For BAs (wurtzite), the lattice parameter c depends on the share of As replaced by P. The aim is to find the setting that gives 5.4147 Å within a tolerance of 0.0080 Å, and GFN1-xTB calculations in tblite are used for this. Only a limited set of settings is available for the calculations, namely 0, 25, 50, 75 and 100 %.

At 75 %, the calculation yields 5.3789 Å. As the result lies too low and one run gives no direction, a second calculation is carried out at 25 %. It yields 5.4568 Å. The linear estimate from the last two runs is about 52 %. Since 50 % is the nearest available setting, it is chosen, and it gives 5.4163 Å. The result agrees with the target within the tolerance, so the search is stopped after three runs.